**Searching point defects in crystals that contain oxygen for a given change in volume per atom**

Here's a search through 12 point defects in crystals that contain oxygen for a change in volume per atom of 4.769 % (tolerance 0.200 %). Each change in volume per atom is a PBEsol calculation in the unnamed code, done one candidate at a time.

Here is the distance to the site's neighbours for each candidate, taken from earlier calculations:

| candidate | crystal structure | defect | mean distance to neighbours (Å) |
|---|---|---|---|
| CaV2O5 | Pmmn | 12.5% Nb | 1.78 |
| Mg5ZnO6 | Amm2 | 5% Li | 2.10 |
| YGaO3 | Pnma | P-doped, cell of 40 atoms | 2.44 |
| Ba3SrTa2O9 | P6_3/m | Se-doped, cell of 30 atoms | 2.78 |
| CO2 | P3_121 | B-doped, cell of 54 atoms | 1.46 |
| TiSi3O8 | P2/m | Yb-doped, cell of 48 atoms | 2.10 |
| NbGaO4 | C2/m | Pb-doped, cell of 36 atoms | 2.27 |
| In2O3 | R-3c | 6.25% Cu | 2.06 |
| AlAsN2O | Cc | Hg-doped, cell of 30 atoms | 2.19 |
| LuVO4 | I4_1/a | Ta-doped, cell of 24 atoms | 1.87 |
| CaGe2O5 | P-1 | 5% Se | 2.35 |
| TiSiGeSnO8 | Imm2 | N-doped, cell of 36 atoms | 1.97 |

What helps here is that, in earlier results for point defects in crystals that contain oxygen, a larger distance to the site's neighbours has mostly come with a larger change in volume per atom. So the distance to the site's neighbours can guide which one to check.

1. The first candidate is CaV2O5 with 12.5% Nb, and its change in volume per atom comes out at 1.527 %.
2. That's below the target. Next is CaGe2O5 with 5% Se, whose distance to the site's neighbours is larger at 2.35 Å, and it gives 4.774 %.

This one meets the target of 4.769 %, so the search ends here after two runs.